## Setting the electron affinity of LiBr (wurtzite) by adjusting the thickness of a film with (10-10) faces

At what thickness of a film with (10-10) faces does LiBr (wurtzite) reach an electron affinity of 2.181 eV, to within 0.009 eV? Calculations with PBE in CP2K answer this. Before these calculations, all structures had been relaxed using PBEsol. The set of possible runs is fixed: 3.6, 7.2, 10.7 and 14.3 Å.

Starting at 3.6 Å, the result is 1.892 eV. The first run used the setting at one end of the range, and its value came out too low. That leaves only the settings on one side, so 7.2 Å is tried next. It gives 2.110 eV.

The last step went the right way but not far enough, so the next run is at 14.3 Å, further on. It gives 2.176 eV. That is close enough to the target of 2.181 eV, and the search stops after three runs.